### Search over pressure for a target lattice parameter a in WMoO6 (Pmm2)

For WMoO6 (Pmm2), the pressure is adjusted until the lattice parameter a comes to 3.75 Å, within 0.01 Å. The lattice parameter a is calculated with PBE in VASP 6.6.1. Runs are available only at 0, 5, 10 and 20 GPa.

At 0 GPa, the first run gives 3.79 Å. The last result was too high. The next setting was chosen on the side indicated by a known effect. That effect is that pressure usually shortens the lattice parameters. With 5 GPa, the value is 3.77 Å. A straight line through the last two runs reaches the target at about 10.0 GPa. The nearest available setting is 10 GPa. It gives 3.74 Å. No further runs are needed. The tolerance is met.

The following table gives every run from the text above. The rows follow the order of the runs.

| pressure (GPa) | a (Å) |
|---|---|
| 0 | 3.79 |
| 5 | 3.77 |
| 10 | 3.74 |